# Which of the crystals that contain cadmium has the wanted Fermi velocity

Target: a Fermi velocity of 2.60 ×10⁵ m/s, within 0.30 ×10⁵ m/s, among 9 crystals that contain cadmium. Candidates are computed in turn with LDA in GPAW 26.7.0. The geometries used here were relaxed with r2SCAN beforehand.

The mean atomic mass of each candidate is already known:

```
candidate          mean atomic mass (u)
CdO (rock salt)                      64
CdPtTeSe (P4/mmm)                   129
CdTe (NiAs type)                    120
CdTe (rock salt)                    120
Li2CdGe (Heusler)                    50
CaCdAu2 (Heusler)                   137
CdSiN2 (R-3m)                        42
CdSnSe2 (P4/mmm)                     97
CdSiTeC (R3m)                        70
```

Earlier results for crystals that contain cadmium show that a higher mean atomic mass mostly goes with a higher Fermi velocity, which guides the choice.

First up is CdSnSe2, at 7.18 ×10⁵ m/s. The result is too high. Next comes CdSiN2, whose mean atomic mass is lower (42 u). It gives 2.39 ×10⁵ m/s. This is the crystal that was wanted, and the search ends.